Which of 13 crystals that contain tellurium gives a density of 4.35 g/cm³? We accept results within 0.10 g/cm³. Calculations use PET-OMAD-S in UPET, one candidate at a time.

For all candidates, the mean atomic mass is known in advance:

| candidate | structure | mean atomic mass (u) |
|---|---|---|
| Pb6Te2SeS3 | C2/m | 139 |
| KAlTe2 | I4/mcm | 80 |
| BiSbTe2Se | Imm2 | 133 |
| CaPb3Te4 | Pm-3m | 147 |
| YTe | WC type | 108 |
| Zn7CdTeSe3S4 | Pm | 66 |
| Zn3Te2Se | P3m1 | 88 |
| BaTe | rock salt | 132 |
| GaCuTe2 | R-3m | 97 |
| AlInHgTe4 | I-4 | 122 |
| CsLiTe | P4/nmm | 89 |
| In5Te3S2 | I4/mmm | 102 |
| Pd4Te5Se3 | R3 | 108 |

Among crystals that contain tellurium, a higher mean atomic mass mostly goes with a higher density. This comes from earlier results. It helps us pick the next candidate.

The search begins with CaPb3Te4, which gives 7.37 g/cm³.

The result is above the target. The next candidate should have a lower mean atomic mass. We take CsLiTe, whose mean atomic mass is 89 u, and get 4.38 g/cm³.

The result is close enough to the target. So this crystal is the one we wanted.